**Density of HfSe2 (CdI2 type) as a function of share of Se replaced by Te**

At which share of Se replaced by Te does the density of HfSe2 (CdI2 type) come to 7.79 g/cm³? The answer is found by calculations with r2SCAN+D3(BJ) in the unnamed code. A deviation of up to 0.02 g/cm³ is accepted. The available settings are limited to 0, 25, 50, 75 and 100 %.

Run one uses 25 %. It yields 7.44 g/cm³.

This value is too low. A single run does not show which direction raises it. A second run is therefore made at 50 %. It gives 7.53 g/cm³.

The last step went in the right direction but not far enough. The next run goes further, to 75 %. It gives 7.65 g/cm³.

The direction was right, but the step was too small. A run at 100 %, further along, follows. The result is 7.78 g/cm³.

The result matches the target of 7.79 g/cm³ within the tolerance. No further runs are needed.